Among 10 crystals that contain hafnium, we seek one whose elastic constant C13 is 76.55 GPa within 6.00 GPa, calculating candidates one by one with GFN1-xTB in tblite 0.8.0.

The table below lists the volume per atom of each candidate, taken from calculations carried out previously.

| candidate | structure | volume per atom (Å³) |
|---|---|---|
| HfSi4C5 | P3m1 | 12.28 |
| HfW3S8 | P-6m2 | 18.09 |
| HfTi6C7 | R-3m | 10.08 |
| HfSi4C5 | R3m | 12.28 |
| HfTi5CN5 | P3m1 | 9.53 |
| HfTiV2C2N2 | P4/mmm | 9.41 |
| HfSi5N8 | I-4 | 11.03 |
| HfW3Se4S4 | P-6m2 | 18.87 |
| HfV5CN5 | P3m1 | 8.77 |
| HfTi3C3N | R3m | 10.10 |

The choice is guided by earlier results for crystals that contain hafnium, in which the elastic constant C13 is mostly lower where the volume per atom is larger.

The first candidate is HfSi5N8, whose elastic constant C13 comes out at 152.82 GPa.

The value lies above the target, and HfW3S8, whose volume per atom of 18.09 Å³ is larger, is tried next. The result is 15.25 GPa.

To raise the result, a candidate with a smaller volume per atom is needed, and HfSi4C5 (P3m1) (12.28 Å³) is calculated next, giving 79.68 GPa.

The result agrees with the target of 76.55 GPa to within the tolerance, so this crystal is the one required.